There are 11 crystals that contain aluminium to choose from. We want a density of 8.1 g/cm³, with a tolerance of 0.3 g/cm³. MACE computes one candidate at a time with MACE-MPA-0. Below, each candidate appears with its known mean atomic mass.

| candidate | structure | mean atomic mass (u) |
|---|---|---|
| AlInIr6 | P4/mmm | 161.9 |
| Nb15Al | Pm-3m | 88.8 |
| AlGaB2N4 | P3m1 | 21.8 |
| TaNbAl2O8 | Pnc2 | 38.0 |
| AlFe | CsCl type | 41.4 |
| Ti3V3Al2C4 | P3m1 | 33.2 |
| TiAl2Co | Heusler | 40.2 |
| Al3CoRh | P3m1 | 48.6 |
| TaAlRu2 | Heusler | 102.5 |
| AlGa3SbP3 | P3m1 | 56.4 |
| Al3Ni2Cu3 | P-6m2 | 48.6 |

The choice rests on earlier results for crystals that contain aluminium. There, a higher mean atomic mass mostly comes with a higher density. We start with Al3CoRh. The result is 5.5 g/cm³. The value falls short of the target. We pick a higher mean atomic mass. Nb15Al has 88.8 u and yields 8.2 g/cm³. This crystal meets the target of 8.1 g/cm³. The search stops here.